Goal: find the pressure at which the volume per atom of TiNbO4 (P-4m2) equals 10.445 Å³ to within 0.020 Å³. Method: PET-OMat-S calculations in UPET 0.3.1. The available settings are 0, 1.5, 3 and 6 GPa. Values between them cannot be run.

The first run, at 3 GPa, gives 10.371 Å³. At this point the result is too low. It is known that pressure lowers the volume per atom. Applying this, the next setting is 0 GPa, and the run gives 10.555 Å³. A straight line through the last two runs reaches the target at about 1.8 GPa. The nearest available setting is 1.5 GPa, and it gives 10.456 Å³. The value is close enough to the target of 10.445 Å³, so no further run is needed.